**Which of the crystals that contain palladium has the wanted elastic constant C13**

The aim is to find, among 12 crystals that contain palladium, one whose elastic constant C13 is 154.18 GPa within 3.00 GPa. Candidates are done one at a time, with PBE in VASP 6.6.1.

The candidates and their volumes per atom from earlier calculations are listed in the table.

```
candidate        volume per atom (Å³)
NiPdBi2 (P-3m1)                 21.60
PdAs2O6 (P-31m)                 10.98
PdS (P4_2/m)                    17.65
CdPd (WC type)                  17.87
ZnPd (P4/mmm)                   14.47
NiPd (P4/mmm)                   13.24
CoNiPd (I4mm)                   12.49
CaPdBr6 (R-3)                   30.02
NiPd (P-3m1)                    13.38
Pd2Si (I4/mmm)                  15.68
PdS (P4_2/mmc)                  19.26
Pd2TeSe (P-6m2)                 20.44
```

The candidates are crystals that contain palladium. In earlier results for such crystals, a larger volume per atom mostly went with a lower elastic constant C13. This rule guides the search. CaPdBr6 goes first and gives 18.28 GPa. That is too low. The next candidate has a smaller volume per atom. It is CoNiPd, at 12.49 Å³, and it gives 152.62 GPa. This is the crystal that was sought. The search ends.